**Finding the pressure at which WMo2N3 (P6_3/mmc) reaches a target lattice parameter c**

For WMo2N3 (P6_3/mmc), we look for the pressure that gives a lattice parameter c of 17.0625 Å within 0.0040 Å. Each run is a calculation with PBE in CP2K. Only the settings 0, 2.5, 5 and 7.5 GPa can be used in the calculations.

We begin at 0 GPa and obtain 17.1506 Å. It is known that pressure usually shortens the lattice parameters. With the present value too high, the search therefore continues with 5 GPa, and the result is 17.0917 Å. According to a straight line through the last two points, the target lies at roughly 7.5 GPa. At 7.5 GPa, the nearest available setting, the value is 17.0637 Å. Since this is within the tolerance, the search is complete.